We look for the share of Ge replaced by Fe that gives GeTe (R3m) a lattice parameter a of 4.167 Å, within 0.002 Å, using r2SCAN+rVV10 calculations in the unnamed plane-wave code. For this exercise, the available settings are limited to 0, 3.7, 6.25 and 12.5 %.

We start at 12.5 % and obtain 4.145 Å. Since the starting setting was an extreme one and its result came out too low, the search can only move in one direction. Trying 6.25 % gives 4.158 Å.

Right direction, but not far enough yet. A run at 0 % gives 4.172 Å. Next, a linear estimate from the last two runs gives about 2.2 %, so the run is made at 3.7 %. It gives 4.160 Å. Since 4.167 Å lies between the results for the adjacent settings 0 % and 3.7 %, and neither is within the tolerance, no available setting fits. The best we can report is 0 %, giving 4.172 Å. Linear interpolation between the two suggests about 1.5 %.